**Finding the strain along [0001] under uniaxial stress at which Mo2TeS3 (P3m1) reaches a given band gap**

In this exercise we look for the strain along [0001] under uniaxial stress at which Mo2TeS3 (P3m1) has a band gap of 0.32 eV, within 0.01 eV. The calculations are done with PBEsol in FLEUR. The calculations were done on structures relaxed beforehand with a separate method, PBE+D3(BJ). Runs are available only at -1.5, -0.75, 0, +0.75 and +1.5 %, and no intermediate settings may be used.

A first calculation at 0 % yields 0.28 eV. The result falls short of the target. To learn which way to go, we add a run at +0.75 %, which yields 0.32 eV. Since this is close enough to the target of 0.32 eV, no further runs are needed.